The pressure is sought at which GaInAsP (P3m1) has a volume per atom of 23.0 Å³, within 0.1 Å³, using calculations with PBEsol in VASP. Runs could be performed at 0, 1, 2, 3 and 4 GPa and at no other settings.

At 0 GPa, the first run yields 24.0 Å³. The result is too high, and because pressure lowers the volume per atom, the search moves to 2 GPa, where the value is 23.3 Å³. By a linear estimate from the last two runs, the target lies at about 2.9 GPa. The nearest setting, 3 GPa, yields 23.0 Å³. This is close enough to the target, and three runs suffice.